Looking through crystals that contain beryllium for the right Debye temperature

Which of these 11 crystals that contain beryllium has a Debye temperature of 440 K, within 20 K? We calculate the Debye temperature one candidate at a time with r2SCAN in VASP.

From previous calculations we know the volume per atom for every candidate. Here they are:

```
candidate	volume per atom (Å³)
BeCdGe2As4 (I-4)	22.5
BeS2 (Cccm)	20.9
BeS (zinc blende)	14.5
BeTe (wurtzite)	22.7
Be2C (antifluorite)	6.8
BeMoO4 (F-43m)	19.7
HfBeAg2S4 (I-42m)	21.2
Be2SiGeAsP3 (P1)	17.6
BeSnP2 (I-42d)	19.9
Be2SiSnSbAs3 (P1)	22.0
Be3HgSeS3 (P3m1)	17.6
```

We lean on earlier results for crystals that contain beryllium, in which a larger volume per atom mostly goes together with a lower Debye temperature.

Starting with BeTe, we get a Debye temperature of 338 K. The value is too low, so we went for HfBeAg2S4, which has a smaller volume per atom of 21.2 Å³. It gives 204 K. With HfBeAg2S4, the value went the wrong way. So the volume per atom is only part of the picture, and we continue. To bring the value up to the target, we chose a crystal with a smaller volume per atom, namely Be2SiGeAsP3 at 17.6 Å³. The result is 575 K. Drawing a straight line through the two latest results, the target should sit at a volume per atom of roughly 18.9 Å³. Among those left, BeMoO4 is nearest at 19.7 Å³. Its result is 431 K. So this is the crystal we were looking for, and the search ends after four runs.